Using MACE-MPA-0 in MACE, we searched among 14 crystals that contain lanthanum for one whose Young's modulus is 108.4 GPa, allowing a deviation of 9.0 GPa, and calculated the candidates one by one.

Previous calculations provide the mean nearest-neighbour distance for all candidates, which are summarised in the table that follows.

```
candidate,structure,mean nearest-neighbour distance (Å)
LaYBr3Cl3,P-6,2.935
La2TaNbO8,C2,1.998
KLaSn2O6,Fm-3m,2.216
La2SeO2,P-3m1,2.545
KLaHf2O6,P4/mmm,2.220
La2CuSi,P4/mmm,3.182
La3Au3As4,I-43d,2.841
La2Te2BrCl,Pmc2_1,3.139
SrLaSn8,Amm2,3.191
La2Ti2SO5,P4/mmm,2.188
CaLa2SnO6,P2_1/c,2.177
LaAlO3,R-3c,2.038
LaSeO,Cmce,2.410
LaTiAlPbO6,P4_2/mmc,2.100
```

Since earlier work on crystals that contain lanthanum found that a larger mean nearest-neighbour distance usually accompanies a lower Young's modulus, the candidates were chosen with this in mind.

For La2CuSi, the first candidate, the Young's modulus turned out to be 20.8 GPa. As that fell short of the target, La3Au3As4 followed, a crystal with a smaller mean nearest-neighbour distance (2.841 Å), and it gave 65.8 GPa. Following a straight line through the previous two results, we looked for a mean nearest-neighbour distance near 2.518 Å. The best match left was La2SeO2, with 2.545 Å, and it gave 111.3 GPa. The target of 108.4 GPa is therefore met by La2SeO2, with a value of 111.3 GPa, and three runs were needed to find it.